For ZrHfCN (P3m1), the aim is a lattice parameter a of 3.2162 Å, within 0.0030 Å. The question is what share of Hf replaced by Nb gets there, and PBE calculations in CP2K 2026.2 answer it. The search is confined to 0, 33.3, 66.7 and 100 %, as these are the only settings at which runs can be made.

A first calculation is made at 66.7 %. It returns 3.1782 Å. That is too low, and one run does not show which way to go, so a second run is made at 0 %. It gives 3.2169 Å. With that, the target of 3.2162 Å is met within the tolerance after two runs. Strictly, interpolation between the runs suggests 3.2162 Å is hit at about 1.2 %.